## A screen of crystals of space group P4mm that contain palladium for a chosen elastic constant C44

We search 10 crystals of space group P4mm that contain palladium for one with an elastic constant C44 of 51.51 GPa to within 2.00 GPa, running EAM calculations in LAMMPS one candidate at a time.

The table below lists the volume per atom for every candidate, taken from earlier calculations.

```
candidate    volume per atom (Å³)
CoNi4Pd2Pt                   12.3
Co2Ni2PdPt3                  12.8
TiPdPt2                      15.6
Ag3Au2Pd3                    16.0
Ni3PdPt4                     13.3
FeNi4Pd2Pt                   12.3
Au5Pd3                       16.1
Fe2Co3Pd3                    12.7
Fe2Ag3Pd3                    14.9
FeCo2Pd                      12.3
```

Earlier results give us a hint for crystals of space group P4mm that contain palladium. Those whose volume per atom is larger mostly have an elastic constant C44 that is lower, so we pick candidates with that in mind.

1. First up is Ag3Au2Pd3. Its elastic constant C44 is 54.34 GPa.
2. Since the result is above the target, we pick a crystal with a larger volume per atom, namely Au5Pd3 (16.1 Å³). It gives 52.30 GPa.

With this result within the tolerance, we have found our crystal after two runs in total.